Determination of the strain along [001] under uniaxial stress required for a given density of BaTiO3 (cubic perovskite)

We determine the strain along [001] under uniaxial stress for which the density of BaTiO3 (cubic perovskite) comes to 6.14 g/cm³, within 0.01 g/cm³, by a sequence of calculations with PBEsol in Quantum ESPRESSO. At settings other than 0, +1.5, +3 and +4.5 %, no runs could be done.

A first run is made at +4.5 %. It gives 6.04 g/cm³. The current result is too low, and stretching a crystal usually lowers its density. This fixes the side on which the next setting is chosen. At +1.5 % the calculation gives 6.14 g/cm³. With this value the tolerance is met, and the search is complete.